## Selecting a crystal from crystals of the CdI2 type by its minimum direct gap

To find which of 8 crystals of the CdI2 type reaches a minimum direct gap of 2.07 eV within 0.06 eV, the candidates are calculated in turn with optB88-vdW in CP2K.

For all candidates, the mean atomic mass is available before the search begins. The values are as follows.

| candidate | mean atomic mass (u) |
|---|---|
| SiO2 | 20.0 |
| ZrSe2 | 83.1 |
| ZrS2 | 51.8 |
| TiO2 | 26.6 |
| SnSe2 | 92.2 |
| SiSe2 | 62.0 |
| SiS2 | 30.7 |
| SnS2 | 60.9 |

For crystals of the CdI2 type, earlier results indicate that the minimum direct gap is mostly smaller where the mean atomic mass is higher. The search uses this to decide which candidate to try. The first crystal to be calculated is SnSe2, and the result is 0.44 eV. Since the value is too low, a candidate with a lower mean atomic mass is chosen next. This is SiSe2, whose mean atomic mass is 62.0 u, and its result is 1.11 eV. The result is below the target. The search therefore moves to a crystal with a lower mean atomic mass, ZrS2 (51.8 u), which gives 1.44 eV. By a straight line through the two latest results, the target lies near a mean atomic mass of 32.3 u. So next is SiS2, at 30.7 u: 2.05 eV. This value matches 2.07 eV within the tolerance, so this crystal is the one that was looked for.